Finding the biaxial strain in the (110) plane that gives KMgP (P4/nmm) a wanted maximum zone-centre phonon frequency without LO shift

We want to find the biaxial strain in the (110) plane at which KMgP (P4/nmm) attains a maximum zone-centre phonon frequency without LO shift of 346.48 cm⁻¹, to within 0.70 cm⁻¹. This is done with a series of calculations using PBEsol in VASP 6.6.1. The settings available for the runs are limited to -4.5, -3, -1.5 and 0 %.

The search opens with a run at 0 %, and the result is 341.63 cm⁻¹.

The first run already used a setting at one end of the available range, and its value came out too low. Only settings on one side of it are therefore left to try, so the search moves on to -1.5 %, which gives 346.23 cm⁻¹.

With this result inside the tolerance, the search stops, having taken two runs in total.